At what share of Ga replaced by Al does the density of Ga2BP3 (Pm) come to 3.639 g/cm³, within 0.070 g/cm³? Calculations with SevenNet-0+D3(BJ) in SevenNet 0.13.0 will settle this. We should keep in mind that runs can only be made at the following settings: 0, 25, 50, 75 and 100 %.

We begin at 75 % and obtain 2.921 g/cm³. The result lies below the target, and one run alone does not tell us the direction. At 50 % we get 3.276 g/cm³.

A straight line through the last two runs reaches the target at about 24 %. The nearest available setting is 25 %, and it gives 3.646 g/cm³. That meets the tolerance, and we can stop after three runs.